Dependence of the mean nearest-neighbour distance of MoP (WC type) on thickness of a film with (11-20) faces

Calculations with CHGNet 0.3.0 in the chgnet package are used to find the thickness of a film with (11-20) faces at which the mean nearest-neighbour distance of MoP (WC type) is 2.4398 Å, within 0.0004 Å. Within the present scheme, calculations are possible exclusively at 6.4, 8, 9.6 and 11.2 Å.

A first calculation at 6.4 Å gives 2.4325 Å.

The search began at an extreme of the available settings. The value obtained there was too low, which leaves only settings on one side. Of these, 9.6 Å is taken next and gives 2.4396 Å. With this result inside the tolerance, the search ends.